It is to be determined at which biaxial strain in the (0001) plane a minimum direct gap of 2.670 eV ± 0.020 eV is obtained for AlGa5N6 (P3m1). r2SCAN calculations are run in GPAW for this. All structures had been relaxed beforehand, with PBEsol. Only the settings -2.4, -1.2, 0, +1.2 and +2.4 % can be used for the runs.

The search is started at 0 %, where 2.780 eV results. The result is too high, and the direction cannot be told from a single run. At -2.4 %, 2.852 eV is then found.

The linear estimate from the last two runs is about +3.7 %. At +2.4 %, the closest setting available, 2.483 eV is obtained. Between 0 % and +2.4 % the target is crossed, so +1.2 % is calculated next, with 2.680 eV as the result. The target of 2.670 eV is reached within the tolerance. No further settings were tried.